Using MACE-MPA-0 in MACE, we calculate the substitution energy of 9 barium-doped crystals that contain oxygen one by one until one reaches 3.239 eV, within 0.200 eV. The following table collects the distance to the site's neighbours of the candidates from earlier calculations.

```
candidate	crystal structure	defect	mean distance to neighbours (Å)
Rb3CuO2	P2_1/c	Ba-doped, cell of 24 atoms	2.6345
Sr4As2O	I4/mmm	Ba-doped, cell of 35 atoms	3.1503
KNbO3	P4mm	Ba-doped, cell of 40 atoms	2.8768
LaYScAlO6	R3	Ba-doped, cell of 40 atoms	2.5594
KCaCO3F	P-6m2	Ba-doped, cell of 28 atoms	2.8112
Sr2ZrTiO6	I4/m	Ba-doped, cell of 30 atoms	2.9101
LaNbO4	I4_1/a	Ba-doped, cell of 24 atoms	2.7096
Sr2HfO4	Pbam	Ba-doped, cell of 28 atoms	2.7036
LaMg2TaO6	R-3	Ba-doped, cell of 40 atoms	2.6156
```

To choose among the candidates, we use what earlier results for barium-doped crystals that contain oxygen show: a larger distance to the site's neighbours mostly comes with a lower substitution energy. First calculated is Ba-doped Sr2HfO4, and the result is 0.795 eV. The value is too low. A smaller distance to the site's neighbours should help, so Ba-doped LaYScAlO6 (2.5594 Å) is next. Its result is 3.314 eV. This crystal meets the target of 3.239 eV, and the search stops after two runs.